# Finding the strain along [010] under uniaxial stress that gives WMoO6 (P2_1) a set density

At which strain along [010] under uniaxial stress does the density of WMoO6 (P2_1) come to 5.48 g/cm³, within 0.01 g/cm³? We find out with PW91 in SIESTA 5.4.2. The runs exist for -2.25, -1.5, -0.75 and 0 %, and for no other settings.

At −1.5 % the calculation gives 5.52 g/cm³. Our current result is too high. Because stretching a crystal usually lowers its density, we choose 0 % next. That run gives 5.40 g/cm³. We draw a straight line through the last two results. It hits the target near −1.00 %. We run at −0.75 %, the closest setting, and get 5.48 g/cm³. At −0.75 % we get 5.48 g/cm³. That meets the target, after three runs in total.